The volume per atom of Ge (diamond) as a function of the biaxial strain in the (001) plane

Which biaxial strain in the (001) plane brings the volume per atom of Ge (diamond) to 23.268 Å³, within 0.060 Å³, was established by successive Tersoff calculations with LAMMPS. Calculations are available only at -2, -1, 0, +1 and +2 %, so the search is confined to these settings.

Starting at +1 %, the calculation gives 22.934 Å³.

Because stretching a crystal usually gives it more volume, a result that is too low points to the side of the range where +2 % lies, and the run at that setting gave 23.241 Å³. This lies within the tolerance, and the search ended there.